Among 11 crystals that contain barium, a crystal is sought whose formation energy is −1.530 eV/atom, to within 0.070 eV/atom. For this purpose the formation energy is calculated candidate by candidate with PBE using CP2K 2026.2. The table below lists the known mean atomic mass of each candidate.

```
candidate,structure,mean atomic mass (u)
BaNb3O6,R3m,51
BaMgTi2O6,R3m,35
Ba3Y2S6,I4/mmm,71
Ba4Cu2Se3O3,Cm,80
Ba2CdOsO6,Fm-3m,67
Ba2HfTiO6,Pmm2,60
Ba3GeO5,I4/mcm,63
BaSrZr2O6,Fm-3m,50
Ba2SrTi3O9,Pmm2,43
Ba2IN,R-3m,104
BaPbO3,cubic perovskite,79
```

The choice is guided by a trend seen in earlier results for crystals that contain barium: among them, a higher mean atomic mass mostly goes with a higher formation energy.

A value of −2.110 eV/atom results for BaNb3O6, the first candidate. The value is too low. The next candidate is therefore Ba2CdOsO6, whose mean atomic mass is higher, at 67 u, and for which −1.873 eV/atom is obtained. To raise the result, a crystal with a higher mean atomic mass is required, and BaPbO3, with 79 u, is selected. It gives −1.640 eV/atom. A linear estimate from the last two results puts the target at a mean atomic mass of about 85 u. The closest remaining candidate is Ba4Cu2Se3O3 (80 u), for which −1.552 eV/atom is obtained. Since this value lies within the tolerance, the crystal is identified as the one that was sought, four runs having been made in all.